The target is a transverse speed of sound of 2.12 km/s, within 0.09 km/s, among 9 crystals of space group R-3m. Each candidate is calculated in turn with PET-OMat-S, using UPET. Earlier calculations give the volume per atom of each candidate, as listed below.

| candidate | volume per atom (Å³) |
|---|---|
| FeNiAs4 | 16.16 |
| PrY | 34.11 |
| AuAsO2 | 14.89 |
| TiNbCo4 | 12.45 |
| Ga6InN7 | 10.24 |
| AuPO2 | 13.37 |
| Sn8Te4SeS3 | 29.09 |
| HfTiGe2 | 18.79 |
| Y2Sc2InN5 | 13.08 |

Among crystals of space group R-3m, a larger volume per atom has mostly gone with a lower transverse speed of sound in earlier results, and the search uses this to choose.

For Sn8Te4SeS3, the first candidate, the calculation gives 1.91 km/s. The value is below the target. A candidate with a smaller volume per atom, HfTiGe2 at 18.79 Å³, gives 2.02 km/s. With the result too low, FeNiAs4 is chosen for its smaller volume per atom of 16.16 Å³. It returns 2.17 km/s. This crystal matches the target of 2.12 km/s and is the one that was looked for. The search ends after three runs.